### Adjustment of strain along [010] under uniaxial stress to obtain a given volume per atom in WMoSe4 (C2/m)

For WMoSe4 (C2/m), the strain along [010] under uniaxial stress is sought at which the volume per atom equals 19.43 Å³, with a tolerance of 0.03 Å³. The values are obtained from calculations with PBE+D3(BJ) in VASP. The set of permitted settings comprises -4.5, -3, -1.5 and 0 % and nothing beyond these.

At −1.5 %, the first run produces a value of 19.61 Å³.

It is known that stretching a crystal usually gives it more volume. As the value at this stage is too high, the search proceeds to −4.5 %, which gives 19.20 Å³.

A straight line fitted to the last two values meets the target at approximately −2.8 %. The run at −3 %, the setting closest to this estimate, returns 19.41 Å³.

With this result the target of 19.43 Å³ is met within the tolerance, and the search is complete.

For reference, the runs are tabulated below in the order of their execution.

```
strain (%)  volume per atom (Å³)
−1.5                       19.61
−4.5                       19.20
−3                         19.41
```